At which biaxial strain in the (0001) plane does the elastic constant C12 of AlInO3 (R3m) reach 139.1 GPa, within 4.0 GPa? We answer this with calculations using PBEsol in Quantum ESPRESSO 7.5. The available settings are -2.4, -1.2, 0, +1.2 and +2.4 %, and runs can only be done at these values.

We start at 0 % and get 158.5 GPa. We are above the target, and one run is not enough to know the direction. So the next run is at +2.4 %, and it gives 125.7 GPa. With a straight line through the two latest results, we expect the target near +1.4 %. The nearest setting we have is +1.2 %, and there we get 141.1 GPa. We have hit the target of 139.1 GPa closely enough, so no more runs are needed. In total the search took three runs.